Target mean nearest-neighbour distance for ScAl3O6 (P-3m1): scan of biaxial strain in the (0001) plane

At which biaxial strain in the (0001) plane does the mean nearest-neighbour distance of ScAl3O6 (P-3m1) reach 1.881 Å within 0.001 Å? Determined by calculations with PET-MAD-S 1.6 in UPET. Only the settings -3, -2, -1 and 0 % are available for runs.

Run 1 at 0 %: 1.893 Å. The result is too high, and stretching a crystal usually moves its atoms apart. The search therefore continues with -1 %, giving 1.887 Å. The last two runs, joined by a straight line, put the target near -2.0 %. At -2 %, the closest setting available: 1.881 Å. The search is complete after three runs, as this result lies within tolerance.